For Ga2SeS (single layer), we look for the strain along a shortest lattice vector under uniaxial stress that gives a minimum direct gap of 1.919 eV within 0.010 eV. Each run is a calculation with PW91 in Quantum ESPRESSO. The geometries entering these calculations come from an earlier relaxation with PBE. The setup permits calculations at -1, 0, +1 and +2 %, and no other values can be chosen.

At 0 %, the calculation yields 2.078 eV. This is too high. Since a single run does not show in which direction to proceed, a second run is made at +2 %. It gives 1.915 eV. Since this is within the tolerance, the search is complete. If one interpolates between the runs, the value 1.919 eV itself corresponds to a setting of about +1.95 %.